**Searching crystals of three elements for a given minimum direct gap**

Which of these 11 crystals of three elements has a minimum direct gap of 0.67 eV, within 0.10 eV? We find out by calculating minimum direct gap for one candidate after another with LDA in GPAW. The geometries come from an earlier relaxation with PBEsol. For guidance, this is the known mean atomic mass of each candidate:

```
candidate,structure,mean atomic mass (u)
AlGa2N3,R3,35
ZrSi5N8,R-3m,25
LiPbBr3,cubic perovskite,91
Ga2In3N5,Cm,55
ZrSi2O6,C2,27
Zn2GeO3,P6_3mc,42
AlInO3,R32,38
NaReO4,I4_1/amd,46
Ag2ICl,P3m1,95
Hf2SeN2,Immm,93
AlGa5N6,Cm,38
```

Earlier results for crystals of three elements show that those with a higher mean atomic mass mostly have a smaller minimum direct gap. We can use that to guide the choice.

We begin with LiPbBr3 and get a minimum direct gap of 1.31 eV. The value being too high, the search turns to Ag2ICl, which has a higher mean atomic mass (95 u). Its calculated value is 0.69 eV. That matches the target of 0.67 eV within the tolerance, so this crystal is the one we wanted.